## Controlling the density of C (diamond) through the biaxial strain in the (001) plane

Which biaxial strain in the (001) plane brings the density of C (diamond) to 3.571 g/cm³, within 0.010 g/cm³, was established by successive MACE-MPA-0 calculations with MACE. Only the settings -3, -2, -1 and 0 % can be examined, as the runs are restricted to these values.

The first calculation, at 0 %, gives 3.484 g/cm³. It is known that stretching a crystal usually lowers its density. As the result so far was too low, the search continued with -1 %, yielding 3.538 g/cm³. According to a linear estimate from the last two runs, the target lies near -1.6 %. At -2 %, the nearest setting available, the calculation yields 3.591 g/cm³. The search ended without a suitable setting. The target of 3.571 g/cm³ lies between the results for the neighbouring settings -2 % and -1 %, but neither comes within the tolerance. The closer of the two is -2 %, with 3.591 g/cm³, and a straight line between the two results reaches the target at about -1.6 %.